**Searching among crystals of four elements for a chosen effective electron mass**

The task is to find which of 14 crystals of four elements has an effective electron mass of 0.163 mₑ, give or take 0.020 mₑ. Each candidate is calculated in turn with r2SCAN, using GPAW. Previous calculations have established the band gap of every candidate. These values are collected in the following table.

```
candidate     structure  band gap (eV)
AgHgSI             Pmma           1.62
ScGaIn2O6            R3           3.08
CsSnIBr2         P4/mmm           0.45
Sc5AlInN7            Cm           1.19
Si3Ge2CN8            Pm           1.88
Zn4AlInO7      P6_3/mmc           1.78
Al3Ga3Sb4As2         Cm           0.79
Sc3InB2N6            C2           0.93
YScSi2O7             C2           5.32
K4CdAsP             R3m           1.07
Mg3CdSeS3           R3m           2.94
AlIn6As6P            Cm           0.46
ZrHfPb2O6          Amm2           3.08
Cd4SiSnO8          P2/m           1.21
```

Earlier results for crystals of four elements show that those with a larger band gap mostly have a larger effective electron mass as well. This trend guides the choice among the candidates.

Starting with Sc5AlInN7, we find an effective electron mass of 0.432 mₑ.

The last result lies above the target, which calls for a smaller band gap. The candidate CsSnIBr2, at 0.45 eV, yields 0.085 mₑ.

A linear estimate from the two latest results suggests a band gap of roughly 0.62 eV. Among those not yet tried, AlIn6As6P is nearest, with 0.46 eV. Its result is 0.036 mₑ.

The rule of thumb does not hold for AlIn6As6P, whose result moved away from the target. Other things besides the band gap matter, so the search continues. Since the value falls short, the search moves to Al3Ga3Sb4As2, whose band gap of 0.79 eV is larger. It gives 0.152 mₑ.

That result lies within the tolerance, which makes this crystal the one being sought. The search ends after four runs.